Exercise: at which biaxial strain in the (001) plane does the transverse speed of sound of AlP (zinc blende) reach 4.348 km/s, within 0.005 km/s? We answer this with calculations using PBEsol in Quantum ESPRESSO 7.5. Only the following settings can be computed: -2, -1, 0, +1 and +2 %.

First, a run at 0 %. This gives 4.419 km/s.

We are too high, but one run cannot show the way. The next run is at -2 %. It gives 4.349 km/s.

This meets the target of 4.348 km/s within the tolerance. The search took two runs.